Our aim was to find a candidate among 10 crystals that contain manganese with a shear modulus within 5.00 GPa of 26.57 GPa. The calculations were done one crystal at a time in VASP 6.6.1 with PBEsol. Earlier calculations give us the volume per atom of each candidate, listed in the following table.

<table>
<tr><th>candidate</th><th>structure</th><th>volume per atom (Å³)</th></tr>
<tr><td>MnFeNi</td><td>P3m1</td><td>10.17</td></tr>
<tr><td>MnAlFe2</td><td>Heusler</td><td>10.98</td></tr>
<tr><td>MnF2</td><td>P4_2/mnm</td><td>12.86</td></tr>
<tr><td>MnCoIrSi</td><td>F-43m</td><td>12.16</td></tr>
<tr><td>MnBeSe2</td><td>P-4m2</td><td>20.46</td></tr>
<tr><td>Mn3GaN</td><td>Pm-3m</td><td>10.38</td></tr>
<tr><td>Mn4Se3S</td><td>P-43m</td><td>23.44</td></tr>
<tr><td>Mn2ZnNi</td><td>P4/mmm</td><td>12.32</td></tr>
<tr><td>KMnAgS2</td><td>I-4m2</td><td>21.82</td></tr>
<tr><td>Mn2MoSi</td><td>Heusler</td><td>11.72</td></tr>
</table>

To pick candidates, we used a trend from earlier results for crystals that contain manganese. There, a larger volume per atom mostly comes with a lower shear modulus. First we calculated Mn4Se3S: 13.33 GPa. The value is below the target, so we picked MnBeSe2, which has a smaller volume per atom (20.46 Å³). Its result is 23.45 GPa. That is close enough, so this is the one.